For Mg3Zn2O5 (C2/m), we seek the strain along [001] under uniaxial stress giving a mean nearest-neighbour distance of 2.118 Å, with a tolerance of 0.001 Å, from PBEsol calculations carried out in VASP. Calculations are available only at -3, -1.5, 0, +1.5 and +3 %.

Starting at 0 %, we obtain 2.106 Å. It is known that stretching a crystal usually moves its atoms apart. As the result was too low, the search moved to +3 % and obtained 2.117 Å. The run at +3 % gives 2.117 Å, which meets the target of 2.118 Å. The search took two runs.